## Search among crystals of space group P-3m1 by effective hole mass

Which of 16 crystals of space group P-3m1 has an effective hole mass of 2.2 mₑ, within 0.2 mₑ, is determined by calculating the effective hole mass for one candidate at a time with PBE in CP2K 2026.2.

Listed below is the minimum direct gap of every candidate, as known from earlier calculations.

\begin{tabular}{lr}
\hline
candidate & minimum direct gap (eV) \\
\hline
BaSr2Hf3O9 & 3.91 \\
MgSnPb4Te6 & 0.46 \\
Cs2NaPb3I9 & 1.41 \\
Ca2PbCl6 & 4.13 \\
Ba3Ta2CdO9 & 3.62 \\
AlGa2InO6 & 1.90 \\
Lu2SO2 & 3.25 \\
Hf2As2S & 0.86 \\
Ta2Pb4O9 & 2.65 \\
LaAl2BiO6 & 2.43 \\
LaScO3 & 3.05 \\
SrZn2N2 & 0.37 \\
Mg2PbSe3 & 1.16 \\
Ca2PbF6 & 4.96 \\
LuGa2InO6 & 1.69 \\
Cs2HfWCl6 & 0.59 \\
\hline
\end{tabular}

Among crystals of space group P-3m1, a larger minimum direct gap has mostly gone with a larger effective hole mass in earlier results. The choice of candidate is guided by this. A value of 1.3 mₑ is calculated for the first candidate, Cs2HfWCl6. A larger minimum direct gap is sought because the last value is too low. The candidate LuGa2InO6 (1.69 eV) is taken and gives 2.2 mₑ. The target of 2.2 mₑ is met, so this is the crystal that was looked for.